The share of As replaced by P required for the band gap of AlAsO4 (P3_121) to reach 4.138 eV, within a tolerance of 0.090 eV, is located by a series of PBE runs in CP2K. The crystal structures were not relaxed in these calculations but taken from a prior relaxation with PBEsol. The search was confined to the discrete settings 0, 33.3, 66.7 and 100 %.

The search is started at 100 %, where 5.738 eV is obtained. The value from the first run at an extreme setting was found to be too high, which left settings on one side only. 66.7 % was taken next and gave 4.482 eV.

The previous step brought the value closer to the target without reaching it. Continuing to 33.3 % gives 4.131 eV. This result is within the tolerance, so the search was concluded. If the runs are interpolated, exactly 4.138 eV is reached at about 34.0 %.